Using VASP with HSE06, the band gap is calculated for one candidate at a time, to find which of 11 crystals that contain caesium has a value of 1.9 eV, within 0.1 eV.

From previous calculations, the formation energy is known for all of the candidates. These values are collected in the table.

| candidate | structure | formation energy (eV/atom) |
|---|---|---|
| CsBaI3 | Cmcm | −1.97 |
| Cs2Pb2I3Br3 | Pmc2_1 | −1.33 |
| CsMg4As2P | P4/mmm | −0.77 |
| CsNa2P | Heusler | −0.19 |
| CsIBr2 | R-3m | −1.12 |
| CsNa2Sb | Heusler | −0.43 |
| CsPbI3 | Pnma | −1.22 |
| Cs2Ge2O3 | R-3m | −1.40 |
| CsRbS | P4/nmm | −0.97 |
| CsNO3 | R3m | −1.01 |
| CsCaI3 | Cmcm | −1.84 |

Earlier results for crystals that contain caesium show that those with a higher formation energy mostly have a lower value of the band gap. This was used to guide the choice of candidates.

1. Starting with CsRbS, the band gap comes out as 2.8 eV.
2. The value is too high. The next choice is therefore CsMg4As2P, which has a higher formation energy of −0.77 eV/atom, and its result is 2.0 eV.

The result is within the tolerance, which means this crystal is the answer, found after two runs.